Matching a required surface energy within films that contain cadmium

I want to find which of the 13 films that contain cadmium reaches a surface energy of 1.25 J/m², within 0.04 J/m². To answer this I calculate one candidate at a time with r2SCAN in the unnamed code.

From earlier calculations I already have the mean nearest-neighbour distance of every candidate. They are listed here.

```
candidate             crystal structure    film  mean nearest-neighbour distance (Å)
CdS(110)                    zinc blende   6.2 Å                                 2.49
Zn2CdHg3Se3S3(10-10)               P31m  12.4 Å                                 2.42
MgCdSe2(11-20)                      R3m  10.8 Å                                 2.56
Cd2PCl(11-20)                       R3m   4.3 Å                                 2.47
CdSn2O3(100)                       C2/m  13.7 Å                                 2.13
K2ZnCdBi2(11-20)                  P-6m2   7.2 Å                                 2.97
CdCN2(10-10)                       R-3m   5.1 Å                                 1.45
In4CdSb4S(11-20)                    R3m   4.5 Å                                 2.69
Cd2HgSeS2(010)                       Cm   4.1 Å                                 2.49
Cd2SiO4(010)                       Pbam   9.7 Å                                 1.91
CdTe(10-10)                    wurtzite   4.0 Å                                 2.77
Cd2Hg2Te3Se(11-20)                  R3m  11.6 Å                                 2.73
Ga4CdBi4S(010)                      R3m   6.6 Å                                 2.63
```

Earlier results for films that contain cadmium show that those with a larger mean nearest-neighbour distance mostly have a lower surface energy. This relation guides the choice among the candidates.

For CdS(110), the first candidate, I get 0.50 J/m². Below the target, so next comes Cd2SiO4(010), whose mean nearest-neighbour distance is smaller at 1.91 Å. It gives 1.45 J/m². From the last two runs, a straight line reaches the target at a mean nearest-neighbour distance of about 2.03 Å. I took CdSn2O3(100) (2.13 Å), the nearest one left, and got 0.64 J/m². I stopped the search at this point. According to the results so far and the rule that guided the selection, a suitable crystal would need a mean nearest-neighbour distance between 1.91 Å and 2.13 Å. No remaining candidate on my list meets that condition. The nearest I reached was 1.45 J/m², for Cd2SiO4(010), over three runs in total.